Selecting crystals of space group P6_3/mmc that contain carbon by density

Target: a density of 6.86 g/cm³ (within 0.30 g/cm³) among 12 crystals of space group P6_3/mmc that contain carbon. Candidates are calculated one at a time with PET-OMat-S using UPET 0.3.1. Known values of mean atomic mass for all candidates:

| candidate | mean atomic mass (u) |
|---|---|
| C | 12.01 |
| TiNb2C | 61.42 |
| Ga2GeC | 56.02 |
| ScCrC2 | 30.24 |
| Ta2InC | 122.18 |
| Nb4AlC3 | 54.33 |
| Zr2MoC | 72.60 |
| Nb3C2 | 60.55 |
| Ti2CS | 34.95 |
| CrMoC2 | 42.99 |
| Ta2AlC | 100.22 |
| Zr3AlC2 | 54.11 |

Earlier results for crystals of space group P6_3/mmc that contain carbon show that those with a higher mean atomic mass mostly have a higher density. This trend guides the choice of candidates, and it applies only to crystals of space group P6_3/mmc that contain carbon.

The search begins with Ta2AlC, whose density comes out at 11.45 g/cm³. The next candidate, Zr3AlC2, has a lower mean atomic mass of 54.11 u and gives 5.61 g/cm³. Linear estimate: a mean atomic mass of about 63.98 u. The nearest remaining candidate, TiNb2C (61.42 u), gives 6.63 g/cm³. The value lies within the tolerance, so this crystal is the answer to the search.